### Locating a crystal of specified band gap among crystals of space group R32

The task is to find, among 10 crystals of space group R32, one with a band gap of 3.78 eV to within 0.10 eV. Candidates are calculated one by one with PBE in CP2K.

For all candidates the mean atomic mass is available in advance:

```
candidate  mean atomic mass (u)
PbGeO3                    65.57
KLiNb2S6                  42.42
CeGa2PbO6                 58.28
BaHfAl2O6                 46.58
SrTi2SnO6                 39.81
KLiNb2O6                  32.78
KLiNb2Se6                 70.57
CaZrAl2O6                 28.13
InFeO3                    43.73
SrHfTi2O6                 45.78
```

In earlier results for crystals of space group R32, those with a higher mean atomic mass have mostly shown a smaller band gap. The search makes use of this.

Starting with PbGeO3, one obtains 0.92 eV. With the result below the target, SrTi2SnO6 follows, having a mean atomic mass of 39.81 u, which is lower. Its result is 1.29 eV. The value lies below the target, so CaZrAl2O6, whose mean atomic mass of 28.13 u is lower, is calculated next, giving 3.73 eV. With the target of 3.78 eV met within the tolerance, the search ends here, after three runs, with this crystal.